# Screening crystals with the cubic perovskite structure that contain chlorine for a chosen band gap

Calculations with r2SCAN in the unnamed code, one candidate at a time, are to find which of 8 crystals with the cubic perovskite structure that contain chlorine has a band gap of 2.6 eV within 0.1 eV.

The following table gives, for each candidate, the volume per atom obtained in earlier calculations.

```
candidate,volume per atom (Å³)
HfPdCl3,22.4
ZnTlCl3,23.6
AgWCl3,21.9
NaCdCl3,27.6
KSrCl3,35.8
NaSnCl3,33.8
NaZnCl3,22.9
KZnCl3,23.5
```

Earlier results for crystals with the cubic perovskite structure that contain chlorine show that those with a larger volume per atom mostly have a larger band gap. The choice of candidate follows this rule. The calculation for KSrCl3, taken first, yields 5.2 eV. Since the result lies above the target, the next candidate should have a smaller volume per atom. The choice is NaCdCl3 (27.6 Å³), giving 2.6 eV. The search ends with NaCdCl3, whose value of 2.6 eV meets the target, after two runs.